# A target density of states near the Fermi level among crystals that contain palladium

Which of 13 crystals that contain palladium has a density of states near the Fermi level of 0.432 states/eV per atom, within 0.050 states/eV per atom? To answer this, PBE calculations are run in CP2K on one candidate after another.

The following table collects the mean nearest-neighbour distance of every candidate, taken from earlier calculations.

```
candidate     structure  mean nearest-neighbour distance (Å)
Fe2PdPt          P4/mmm                                2.694
Pd2Si            I4/mmm                                2.489
CaHfPd4P4          C2/m                                2.419
La2Pd3IrGe4        P4mm                                2.676
Pd3PtSi4           Amm2                                2.473
CaTaPd4P4          C2/m                                2.408
PdIr3SiGe3           Pm                                2.462
LuPd3        Cu3Au type                                2.895
LaPd2Si            R-3m                                2.703
Pd2Ir              Cmmm                                2.715
Zr2NiPd          P4/mmm                                2.825
Ni3Pd          P6_3/mmc                                2.531
Pd2TeSe           P-6m2                                2.758
```

Among crystals that contain palladium, earlier results show that those with a larger mean nearest-neighbour distance mostly also have a higher density of states near the Fermi level. This trend guided the choice of candidates.

The first candidate is PdIr3SiGe3, and its density of states near the Fermi level comes out as 0.320 states/eV per atom. The value falls short of the target, and the search therefore moves to a larger mean nearest-neighbour distance. For Pd3PtSi4, with a mean nearest-neighbour distance of 2.473 Å, the result is 0.217 states/eV per atom. The result for Pd3PtSi4 moved away from the target, contrary to the rule of thumb, which shows that the mean nearest-neighbour distance is not the only factor. The search nevertheless continues. Since the result lies below the target, the next candidate should have a larger mean nearest-neighbour distance. This is Ni3Pd, with 2.531 Å, and its calculation gives 2.062 states/eV per atom. A straight line through the last two results puts the target at a mean nearest-neighbour distance of about 2.480 Å. Of the remaining candidates, Pd2Si comes nearest, with 2.489 Å, and it gives 0.429 states/eV per atom. This crystal therefore meets the target of 0.432 states/eV per atom, and no further candidates need to be examined.